This section searches 14 crystals that contain silicon for one whose bulk modulus is 31.8 GPa, within 7.0 GPa. Each candidate is calculated in turn with PBE+D3 in CP2K 2026.2.

For each candidate, the mean nearest-neighbour distance is already known from earlier calculations and is given below.

```
candidate    structure  mean nearest-neighbour distance (Å)
SiGeO4            Pmmm                                1.830
SiGeSn2            R3m                                2.643
SiGeSn2          P-4m2                                2.645
ZnSiN2             R3m                                1.783
SiSb2             Pa-3                                2.787
SiC           wurtzite                                1.885
SiP2              Pa-3                                2.245
SiSnC2          P6_3mc                                1.957
SiC        zinc blende                                1.888
SiAs2             Pa-3                                2.479
SiC             P6_3mc                                1.887
SiSnC2             R3m                                1.828
SiPb3             P3m1                                2.809
SiGe2SnO8         Pmmm                                1.882
```

Since earlier results for crystals that contain silicon show that those with a larger mean nearest-neighbour distance mostly have a lower bulk modulus, the mean nearest-neighbour distance of each candidate offered a guide to where its bulk modulus would lie. The first result is that of SiP2: 113.2 GPa. The result lies above the target. The next candidate therefore has a larger mean nearest-neighbour distance: SiGeSn2 (P-4m2), at 2.645 Å, which gives 49.8 GPa. The last two results, joined by a straight line, point to a mean nearest-neighbour distance of about 2.759 Å. Running SiSb2 (2.787 Å), the nearest remaining, gives 57.1 GPa. With SiSb2, the result moved in the wrong direction, so the mean nearest-neighbour distance does not fully determine the outcome. The search continues from here. With the value too high, a candidate with a larger mean nearest-neighbour distance follows. SiPb3, whose mean nearest-neighbour distance is 2.809 Å, gives 27.9 GPa. This matches the target of 31.8 GPa, so the search stops with this crystal.